Which of these 16 crystals that contain bismuth has an elastic constant C44 of 55.02 GPa, within 2.00 GPa? We calculate the elastic constant C44 for one candidate at a time, using r2SCAN in the unnamed plane-wave code. Earlier calculations give us the mean nearest-neighbour distance of every candidate, listed here:

```json
[
  {"candidate": "In2CuBiSe2", "structure": "I-4m2", "mean nearest-neighbour distance (Å)": 2.6049},
  {"candidate": "Na6BiSb", "structure": "P-6m2", "mean nearest-neighbour distance (Å)": 3.1303},
  {"candidate": "Sr2SnBiP2", "structure": "P4mm", "mean nearest-neighbour distance (Å)": 2.6901},
  {"candidate": "CsMgBi", "structure": "P4/nmm", "mean nearest-neighbour distance (Å)": 3.3061},
  {"candidate": "Ca6SiBiN2", "structure": "Fm-3m", "mean nearest-neighbour distance (Å)": 2.6164},
  {"candidate": "BiVO4", "structure": "P4/nbm", "mean nearest-neighbour distance (Å)": 1.8516},
  {"candidate": "ScFeBi2O6", "structure": "R3", "mean nearest-neighbour distance (Å)": 2.0528},
  {"candidate": "Al2BiAs", "structure": "P-4m2", "mean nearest-neighbour distance (Å)": 2.5635},
  {"candidate": "Cs2InBiBr6", "structure": "Fm-3m", "mean nearest-neighbour distance (Å)": 3.1446},
  {"candidate": "Al2BiAs", "structure": "P3m1", "mean nearest-neighbour distance (Å)": 2.5436},
  {"candidate": "Ca4BiAsO", "structure": "I4mm", "mean nearest-neighbour distance (Å)": 2.6284},
  {"candidate": "LaPtBi", "structure": "half-Heusler", "mean nearest-neighbour distance (Å)": 3.0044},
  {"candidate": "Gd4BiSbO4", "structure": "P4/mmm", "mean nearest-neighbour distance (Å)": 2.5134},
  {"candidate": "Sr2MgBiO6", "structure": "Fm-3m", "mean nearest-neighbour distance (Å)": 2.1986},
  {"candidate": "NaMgBi", "structure": "P4/nmm", "mean nearest-neighbour distance (Å)": 3.0575},
  {"candidate": "LiMgBi", "structure": "P4/nmm", "mean nearest-neighbour distance (Å)": 2.8919}
]
```

To choose well, we use what earlier results show for crystals that contain bismuth, namely that a larger mean nearest-neighbour distance mostly comes with a lower elastic constant C44. The first candidate is In2CuBiSe2, which gives 22.29 GPa. Too low. So we look for a smaller mean nearest-neighbour distance and choose BiVO4, at 1.8516 Å. Its result is 54.75 GPa. That is the crystal we wanted. The search ends here.